**Controlling the uniaxial stress of CdSe (zinc blende) with the strain along [001] under uniaxial stress**

For CdSe (zinc blende), we look for the strain along [001] under uniaxial stress that brings the uniaxial stress to 0.49 GPa, allowing a tolerance of 0.07 GPa. Each run is a vdW-DF-C09 calculation in SIESTA. Only the following settings can be computed: -3, -1.5, +1.5 and +3 %.

We start with +1.5 % and obtain 0.33 GPa.

We know that more stretching needs more tensile stress. With the current value too low, this points to +3 % as the next setting, and the run there gives 0.69 GPa.

No available setting meets the target of 0.49 GPa. It lies between the results for the neighbouring settings +1.5 % and +3 %, yet both miss it by more than the tolerance. The best we can offer is +1.5 %, which gives 0.33 GPa, and a linear interpolation puts the target at roughly +2.2 %.